We search 8 crystals of space group P3m1 for a mean nearest-neighbour distance of 2.470 Å, within 0.020 Å, calculating one candidate at a time with PBE+D4 in VASP.

The mean atomic mass is known for each crystal, and we list it below:

```
candidate,mean atomic mass (u)
Ga2AsP,61.34
AlGa2As3,65.20
AlGa2Sb3,88.62
AlGa2N3,34.74
In2AsP,83.88
ZnCdO2,52.45
Al2AsP,39.96
MgHgS2,72.25
```

If we look at earlier results for crystals of space group P3m1, a higher mean atomic mass mostly comes with a larger mean nearest-neighbour distance. We choose the next candidate with that in mind. We begin with ZnCdO2 and get 2.033 Å. That lands too low. We choose In2AsP, which has a higher mean atomic mass of 83.88 u, and get 2.580 Å. We take a linear estimate through the last two results: a mean atomic mass of about 77.56 u. The best match left is MgHgS2, at 72.25 u, which gives 2.476 Å. That is the one we want, so we stop the search after three runs.